At which thickness of a film with (11-20) faces does Cd2PI (P3m1) attain an electron affinity of 3.448 eV, within 0.030 eV? The question was addressed by a series of PBEsol calculations in VASP. Of all conceivable settings, runs are possible only at 4.3, 6.5, 8.7 and 10.9 Å.

The search was started at 10.9 Å, where a value of 4.028 eV was obtained. A value that was too high was obtained with the first run, which used an extreme setting. Settings on one side only are left to be tried. 6.5 Å was run next and yielded 3.865 eV.

The last step went in the right direction but not far enough, so the next run was made further on, at 4.3 Å. It gave 3.427 eV. With this result inside the tolerance, the search was concluded after three runs.